For 14 crystals of space group C2/m, the question is which one has an effective electron mass of 0.323 mₑ, give or take 0.010 mₑ. The effective electron mass of each candidate is calculated in turn with LDA in CP2K 2026.2. All structures were first relaxed with r2SCAN, and these relaxed structures were used here. The table below lists the minimum direct gap of each candidate, taken from earlier calculations.

```
candidate   minimum direct gap (eV)
ScAlIn2N4                       1.7
GaInCu2O4                       0.6
Sc2AlIn3N6                      2.3
Mg2P2O7                         5.7
Sc4AlInN6                       1.6
ScGaIn2N4                       1.2
GaInS3                          0.4
ScIn2BN4                        0.4
Mg2As2O7                        3.3
Mg2Bi2O7                        0.6
Sc3Al2N5                        1.3
Mg2Sb2O7                        2.4
Y6ScInN8                        0.6
ScGa2In3N6                      1.4
```

Earlier results for crystals of space group C2/m show that those with a larger minimum direct gap mostly have a larger effective electron mass. This guides the choice of candidates.

For ScAlIn2N4, the first candidate, the result is 0.189 mₑ.

Since the value is below the target, a candidate with a larger minimum direct gap is chosen: Mg2Sb2O7, at 2.4 eV. Its result is 0.327 mₑ.

That makes it the crystal sought, and the search stops after two runs.